Objective: a volume per atom of 12.598 Å³ ± 0.050 Å³ for Sr2ZrTiO6 (P4/mmm), reached by adjusting the pressure. Method: PBE, run in ABINIT 10.8.3. Only 0, 5, 10 and 15 GPa are available as settings for the runs.

Starting at 0 GPa, the result is 13.349 Å³.

Status: the value is too high. It is known that pressure lowers the volume per atom. Setting 10 GPa lies on the side this indicates, and its result is 12.631 Å³.

That meets the target of 12.598 Å³ within the set tolerance, so no further runs are needed.